At which thickness of a film with (10-10) faces does the electron affinity of Li2ZrF6 (P-31m) come to 2.04 eV, within 0.01 eV? This is answered with calculations using PBEsol in VASP 6.6.1. At settings other than 4.3, 8.6, 12.9 and 17.2 Å, no runs could be done.

The first run, at 12.9 Å, gives 2.02 eV. The value is too low. Since a single run does not show the direction, a second run follows at 4.3 Å, giving 1.86 eV. The direction was wrong. A run on the other side, at 17.2 Å, gives 2.04 eV. This result, 2.04 eV at 17.2 Å, lies close enough to 2.04 eV, and the search stops here.